Dependence of the volume per atom of Y2GaInO6 (R3) on pressure

A target volume per atom of 11.90 Å³, with a tolerance of 0.05 Å³, is set for Y2GaInO6 (R3). The required pressure is located by calculations with PET-OMAD-S in UPET. No settings other than 0, 4, 8, 12 and 16 GPa can be used for runs.

The initial calculation is performed at 0 GPa and yields 12.72 Å³. The value obtained so far is too high. Since pressure lowers the volume per atom, 4 GPa was run next, and 12.41 Å³ was obtained. From a straight line through the two most recent results, the target is expected near 10.6 GPa. At 12 GPa, the closest available setting, 11.87 Å³ is obtained. With this, 11.90 Å³ is reached within the tolerance, and no further setting is tried.